## Adjusting biaxial strain in the (100) plane to reach a chosen strain normal to the plane in NaCdSb (Pnma)

The question was at which biaxial strain in the (100) plane the strain normal to the plane of NaCdSb (Pnma) came to -0.8 %, within 0.2 %. This was answered by r2SCAN+D3(BJ) calculations in the unnamed code. Settings available for the runs: -2.4, -1.2, +1.2 and +2.4 %. Nothing in between could be run.

Started at -2.4 %. Result: 1.6 %.
Since the value was too high and a crystal that is stretched in a plane usually gets thinner across it, the setting was moved to +1.2 %. That run gave -0.8 %.
That met the target within the tolerance. The search was closed after two runs.